Screening films with (100) faces by electron affinity

Among 12 films with (100) faces, one with an electron affinity of 4.7 eV (tolerance 0.1 eV) is sought. Each candidate is calculated separately, PBE in Quantum ESPRESSO 7.5.

Known band gaps of the candidates, from earlier calculations:

```
candidate,crystal structure,film,band gap (eV)
TiO2(100),rutile,11.6 Å,2.1
LuYV2O8(100),I-4m2,3.6 Å,3.3
TiWO5(100),Pmn2_1,7.6 Å,2.2
Pb5SeS4(100),C2/m,12.3 Å,1.0
Mg2Zn2HF7(100),–,"13 Å, H at the surface",2.3
Al2O3(100),Pbcn,10.6 Å,3.9
AlGaO3(100),–,"12 Å, Al at the surface",3.0
AlIn2Cu3O6(100),C2/m,21.4 Å,0.2
LiSiNO(100),Pca2_1,13.1 Å,3.6
GaTlTeSe(100),P4/mbm,4.2 Å,1.0
GaInN2(100),Pmn2_1,5.1 Å,0.6
Zn5TeSe2S2(100),I-4m2,6.1 Å,1.5
```

Earlier results for films with (100) faces show that those with a larger band gap mostly have a smaller electron affinity. This guides the choice of the next candidate. The search starts at AlGaO3(100), which gives an electron affinity of 3.8 eV. Too low, so a crystal with a smaller band gap is next: TiO2(100) (band gap 2.1 eV). It gives 5.5 eV. A linear estimate puts the target at a band gap of about 2.5 eV. Mg2Zn2HF7(100) comes nearest with 2.3 eV and yields 3.9 eV. To bring the value up, TiWO5(100) is chosen for its smaller band gap (2.2 eV). Result: 4.7 eV. This crystal matches the target within the tolerance, which ends the search after four runs.